This search goes through 13 crystals that contain titanium until one reaches a band gap of 2.9 eV within 0.2 eV. Calculations use PBE in Quantum ESPRESSO 7.5, one candidate at a time.

Earlier calculations give the following values of mean nearest-neighbour distance for the candidates.

```
candidate,mean nearest-neighbour distance (Å)
NaTiAgWO6 (R3),1.9737
Rb2TiF6 (P-3m1),2.1497
Ti4Ni4PtSi2Ge (Pm),2.4271
LiTi2AlO6 (Pmm2),1.8017
TiGe2 (Fddd),2.6416
MgTiO3 (R-3),1.9120
LiTiO2 (I4_1/amd),2.0345
TiAl4Mo (P2/m),2.6641
Ti3MoN2 (Imm2),2.0286
BaTiAlBO6 (R3),1.7212
Sr2TiNbO6 (P4/mmm),2.1473
TiPbSO2 (Amm2),2.1271
NaTi2BiO6 (P4mm),1.9582
```

Among crystals that contain titanium, a larger mean nearest-neighbour distance has mostly gone with a smaller band gap in earlier results. The search uses this to pick candidates.

We start with TiAl4Mo. Its band gap comes out as 0.0 eV. Too low. The next candidate, Sr2TiNbO6, has a smaller mean nearest-neighbour distance of 2.1473 Å and gives 0.0 eV. Below the target, so the search turns to a smaller mean nearest-neighbour distance. BaTiAlBO6, at 1.7212 Å, yields 3.9 eV. A straight line through the last two results puts the target at a mean nearest-neighbour distance of about 1.8305 Å. Of the remaining candidates, LiTi2AlO6 comes nearest (1.8017 Å) and gives 3.0 eV. The search therefore ends here, with this crystal as the one sought.